ScInO3 (P6_3/mmc): the biaxial strain in the (10-10) plane that gives a volume per atom of 13.186 Å³ within 0.040 Å³ is sought. Each run uses PBEsol in VASP 6.6.1. Only -3, -1.5, 0, +1.5 and +3 % are open for calculation.

Starting at 0 %: 12.782 Å³. As stretching a crystal usually gives it more volume, a value that is too low calls for a step toward +1.5 %. That run gives 12.973 Å³.

Drawing a line through the last two results gives about +3.2 %. At +3 % the result is 13.164 Å³. That meets the target of 13.186 Å³ within tolerance. Search closed after three runs.